The pressure required for a target lattice parameter c of Ga2In4Sb3As3 (Amm2)

Calculations with PBEsol in VASP 6.6.1 are used to find the pressure that brings the lattice parameter c of Ga2In4Sb3As3 (Amm2) to 6.086 Å, within 0.020 Å. Calculations are available only at the following settings: 0, 1.5, 3, 4.5 and 6 GPa.

The first run, at 0 GPa, gives 6.289 Å. Because pressure usually shortens the lattice parameters and the value so far is too high, 3 GPa is the setting to try next. It gives 6.129 Å. By a linear estimate, the target lies at about 3.8 GPa. The next run uses the nearest available setting, 4.5 GPa, and gives 6.042 Å. The target of 6.086 Å falls between the results for 3 GPa and 4.5 GPa, which are neighbours among the available settings. Neither result is within the tolerance, so the search ends without a match. The nearest value, 6.129 Å, comes from 3 GPa, and linear interpolation places the target at about 3.7 GPa.